**Screening crystals of space group Cm by volume per atom**

Among 10 crystals of space group Cm, we look for a crystal whose volume per atom equals 10.434 Å³ within 0.500 Å³. Each candidate is calculated in turn with PBE+D3(BJ) in VASP 6.6.1.

Each candidate's mean atomic mass, known in advance, appears in the table below.

```
candidate     mean atomic mass (u)
GeSnBi3SbTe8                   140
InBiSb4Te9                     131
Bi2Sb2Te4SeS                   128
Mg2ZnSi3N6                      24
ZrHf3Se7S                      101
Bi4TeSe3S2                     126
Pt4TeSe7                       122
Cd3HgBr3Cl5                     80
NbWTe4                         131
GaIn3TeSe3                      97
```

Earlier results for crystals of space group Cm show that those with a higher mean atomic mass mostly have a larger volume per atom, and this trend guides the choice among the candidates. For Pt4TeSe7, the first candidate, we obtain a volume per atom of 20.332 Å³. This is too high, so we turn to a crystal with a lower mean atomic mass: Cd3HgBr3Cl5, with 80 u, gives 26.836 Å³. With Cd3HgBr3Cl5, the result moves the wrong way, against the rule of thumb. This means mean atomic mass does not account for everything, and we go on with the search. Being above the target, this points to a crystal with a lower mean atomic mass, and Mg2ZnSi3N6, at 24 u, yields 10.664 Å³. This crystal meets the requirement, and no further candidates need checking.